**Screening of crystals that contain germanium for a specified maximum zone-centre phonon frequency without LO shift**

To determine which of 11 crystals that contain germanium has a maximum zone-centre phonon frequency without LO shift of 330.27 cm⁻¹ (tolerance 20.00 cm⁻¹), successive PET-OMAD-S calculations were performed in UPET, one candidate at a time.

The mean atomic mass of every candidate is known in advance and is given in the following table.

| candidate | structure | mean atomic mass (u) |
|---|---|---|
| Ge4SnPb | I-4m2 | 103 |
| Si3Ge2PbC2 | Cmm2 | 58 |
| Cd4Si2GeSnN8 | P1 | 51 |
| Si7Ge3Sn4 | R3m | 64 |
| GeO2 | Pbcn | 35 |
| GeSnSbCl | Amm2 | 87 |
| V2WGe6 | C222 | 80 |
| Ca2Ge2Te3Se3 | Cm | 85 |
| Ge3Te2S | P-3m1 | 84 |
| ZrW3Si7Ge | I4mm | 76 |
| TiTaV2Ge2 | P4mm | 79 |

The selection relied on a trend seen in earlier results for crystals that contain germanium, in which a higher mean atomic mass usually accompanies a lower maximum zone-centre phonon frequency without LO shift.

Ge3Te2S was calculated first, with a maximum zone-centre phonon frequency without LO shift of 189.32 cm⁻¹. To raise the value, a candidate with a lower mean atomic mass was selected. ZrW3Si7Ge, with 76 u, gave 386.73 cm⁻¹. Joining the last two results by a straight line gives a mean atomic mass of approximately 78 u for the target. The candidate nearest to this, TiTaV2Ge2 (79 u), returned 319.42 cm⁻¹. This crystal thus satisfies the target of 330.27 cm⁻¹ and concludes the search.